This section searches for the strain along [11-20] under uniaxial stress that brings the maximum zone-centre phonon frequency without LO shift of AlGa2N3 (P3m1) to 768.26 cm⁻¹, to within 0.60 cm⁻¹, using LDA calculations in VASP. The choice is limited to -1.5, 0, +1.5 and +3 %, since these are the only settings at which runs can be made.

The search starts at +3 %, with a result of 756.33 cm⁻¹. A result below the target from the first run, made at an extreme setting, leaves only one side of the range to explore. The search therefore moves to +1.5 %, where the value is 759.69 cm⁻¹. A linear estimate from the last two results places the target near -2.3 %, so the next run is at -1.5 %, the closest setting. It gives 768.01 cm⁻¹. This meets the target of 768.26 cm⁻¹ within the tolerance, and no further runs are needed.